Matching a wanted maximum atomic spin moment within crystals that contain germanium

The target is a maximum atomic spin moment of 3.2 μB, within 0.1 μB, and the candidates are 10 crystals that contain germanium. Calculations with r2SCAN+rVV10 in the unnamed code are run for one candidate after another. Earlier calculations provide the volume per atom for every candidate, as shown in the following table.

| candidate | volume per atom (Å³) |
|---|---|
| Mn3CdGe2 (P6/mmm) | 17.2 |
| Cu4SiGeSn2O12 (R3) | 9.9 |
| GaNi9Ge2 (P-3m1) | 10.9 |
| MnGeTe3 (R-3) | 28.4 |
| ZrFe6Ge4 (R-3m) | 13.6 |
| Mn3Cd2Re3Ge4 (Cmmm) | 17.5 |
| Cr2SiGeS6 (R3) | 19.2 |
| MnCd2Re5Ge4 (Cmmm) | 17.7 |
| Ga2Ni9Ge (P-3m1) | 11.0 |
| Cr2SiGeTe6 (R3) | 28.1 |

Earlier results for crystals that contain germanium show that those with a larger volume per atom mostly have a larger maximum atomic spin moment. The next candidate is chosen with this in mind.

The first calculation is for Mn3Cd2Re3Ge4. Its maximum atomic spin moment comes out as 3.6 μB. The last result exceeds the target, so Mn3CdGe2 is calculated next, with a smaller volume per atom of 17.2 Å³. It gives 3.2 μB. With this result inside the tolerance, the crystal is identified, and the workflow stops after two runs.